Which of 8 crystals that contain mercury has a density of states near the Fermi level of 0.687 states/eV per atom, within 0.010 states/eV per atom? We calculate the density of states near the Fermi level with AM05 in VASP 6.6.1, one candidate at a time.

The table below lists the mean nearest-neighbour distance of each candidate, taken from earlier calculations.

<table>
<tr><th>candidate</th><th>mean nearest-neighbour distance (Å)</th></tr>
<tr><td>BaHg (CsCl type)</td><td>3.56</td></tr>
<tr><td>NaHgCl2 (P4/mmm)</td><td>2.80</td></tr>
<tr><td>CdHgS2 (R-3m)</td><td>2.72</td></tr>
<tr><td>HgPdPb4 (I422)</td><td>3.02</td></tr>
<tr><td>HgSn2Te2Se (P3m1)</td><td>3.01</td></tr>
<tr><td>CdHgAsCl (P3m1)</td><td>2.60</td></tr>
<tr><td>CdHgSbCl (P3m1)</td><td>2.70</td></tr>
<tr><td>Hg4Se3S (Pm-3m)</td><td>2.82</td></tr>
</table>

Earlier results for crystals that contain mercury show that those with a larger mean nearest-neighbour distance mostly have a higher density of states near the Fermi level. We can use this to guide our choice.

The first candidate is CdHgAsCl, and its density of states near the Fermi level comes out as 0.164 states/eV per atom. Since the value falls short, we look for a larger mean nearest-neighbour distance. BaHg has 3.56 Å, and its result is 0.689 states/eV per atom. This is within the tolerance of the target, so this crystal is the one we were looking for.